At which share of Al replaced by In does the Debye temperature of Al6SbAs3P2 (Cm) come to 273 K, within 6 K? We answer this with calculations using PBE in the unnamed code. Calculations were possible only at 16.7, 66.7, 83.3 and 100 %.

We start at 83.3 %, which gives 254 K. Since the value is too low and one run leaves the direction open, we add a run at 100 %, giving 236 K.

A linear estimate from the last two runs puts the target near 66 %, so we run at 66.7 %, the closest setting available, and get 275 K. The result at 66.7 %, 275 K, is close enough to 273 K, and the search ends after three runs.